The question addressed here is at which strain along [1-100] under uniaxial stress the uniaxial stress of ZnSiO3 (R-3) comes to -4.110 GPa, allowing a deviation of 0.400 GPa. Calculations with MACE-MPA-0, run in MACE 0.3.16, are used to answer it. Because runs are possible only at -1.5, -0.75, +0.75 and +1.5 %, any setting outside this list lies beyond what the data set can address.

The initial run is made at -0.75 % and gives -2.059 GPa. The result up to here was too high. Given that more stretching needs more tensile stress, the appropriate next setting was -1.5 %, and it gave -4.152 GPa. That result lies close enough to the target of -4.110 GPa, and no further runs were needed.